This entry identifies which of 12 crystals that contain lanthanum has a formation energy of -0.7384 eV/atom, within 0.1000 eV/atom. It calculates the formation energy for one candidate at a time with PBEsol in VASP 6.6.1.

Each candidate already has a calculated volume per atom from earlier work, listed here:

| candidate | volume per atom (Å³) |
|---|---|
| LaAu (Cmcm) | 26.570 |
| LiLaGeP2 (Pmmm) | 18.803 |
| Sr2LaTaO6 (R-3) | 15.040 |
| La2MnCdO6 (R-3) | 12.736 |
| CsLaMoO5 (P4/nmm) | 18.584 |
| LaMg2TaO6 (R-3) | 12.771 |
| LaTaSn2O6 (R-3) | 14.995 |
| LaScTa2O8 (I-4) | 12.229 |
| LaCu5 (P6/mmm) | 15.191 |
| La3ScP4 (Pm-3m) | 24.829 |
| La2AlGaNi8 (P-6m2) | 14.447 |
| LaYMgOs (F-43m) | 22.855 |

Earlier results for crystals that contain lanthanum show that those with a larger volume per atom mostly have a higher formation energy. This guides the choice of candidates.

Starting with Sr2LaTaO6, the search obtains -3.1871 eV/atom.

The result falls short of the target. The search moves to a larger volume per atom and takes La3ScP4 (24.829 Å³), which gives -1.4341 eV/atom.

Since the value lies below the target, the search picks LaAu, whose volume per atom of 26.570 Å³ is larger. It gives -0.7939 eV/atom.

This crystal meets the target of -0.7384 eV/atom, so no further candidate follows.